The question was at which biaxial strain in its plane InI (single layer) would have an ionisation energy of 4.75 eV, to within 0.01 eV. Calculations with PBE in Quantum ESPRESSO were used to answer it. The atomic positions and cell shapes came from an earlier relaxation with PBEsol. Calculations could be done only for the settings -1.6, -0.8, 0, +0.8 and +1.6 %, and no values between or beyond these were available.

A first run was made at 0 %. It gave 4.63 eV.

The value was below the target. Since one run could not show the direction, a second run was made at +1.6 %, which gave 4.75 eV. With 4.75 eV at +1.6 %, the target was met after two runs.